Which of 9 crystals that contain selenium has a density of 4.705 g/cm³, within 0.100 g/cm³? Candidates are calculated one by one with rev-vdW-DF2 in CP2K. Mean atomic mass is already known for all candidates:

| candidate | structure | mean atomic mass (u) |
|---|---|---|
| Li2Ga2Se3S | C2 | 52.79 |
| Cs2Pd2PtSe4 | Fmmm | 109.96 |
| TeSe3 | Cmmm | 91.13 |
| Sn2Pb2TeSe2S | P4/mmm | 121.18 |
| NbInSe2S2 | Pm | 71.63 |
| ReMoSe4 | Cm | 99.67 |
| Ti2SeS3 | P3m1 | 45.15 |
| InSbTe2Se | Cm | 114.15 |
| CdPb2SeS2 | P-3m1 | 111.65 |

Among crystals that contain selenium, earlier results link a higher mean atomic mass to a higher density in most cases. The search uses this to pick the next candidate.

The first crystal calculated is InSbTe2Se, with a density of 5.994 g/cm³. This is too high, so a crystal with a lower mean atomic mass comes next: TeSe3, whose mean atomic mass is 91.13 u. It gives 5.955 g/cm³. The result is above target, so NbInSe2S2, with a lower mean atomic mass of 71.63 u, is next. It gives 4.915 g/cm³. Result too high. Next candidate Li2Ga2Se3S, mean atomic mass 52.79 u, lower than before. Result 3.835 g/cm³. Search closed without a match. From the results so far and the selection rule, the wanted crystal should have a mean atomic mass between 52.79 u and 71.63 u, but none of the untried candidates falls in that range. Closest result: 4.915 g/cm³ for NbInSe2S2.